At which pressure does the maximum zone-centre phonon frequency without LO shift of AlIn2SbAs2 (P3m1) reach 372 cm⁻¹, within 2 cm⁻¹? Calculations with PBEsol in GPAW are used to answer this question. Within this study, a crystal can be computed at 0, 2, 4 and 6 GPa only.

Starting at 0 GPa gives a value of 342 cm⁻¹.

With the extreme setting of the first run giving too low a result, every remaining candidate lay on a single side of it. Of these, 2 GPa was tried next, and the calculation returned 353 cm⁻¹.

A straight line through the previous two results meets the target at approximately 5.5 GPa. Running at the nearest available setting, 6 GPa, gives 372 cm⁻¹.

With this result inside the tolerance, the search is complete after three runs.

The runs described above are gathered here in a single table, arranged in the order of their execution.

| pressure (GPa) | max. phonon at Γ, no LO shift (cm⁻¹) |
|---|---|
| 0 | 342 |
| 2 | 353 |
| 6 | 372 |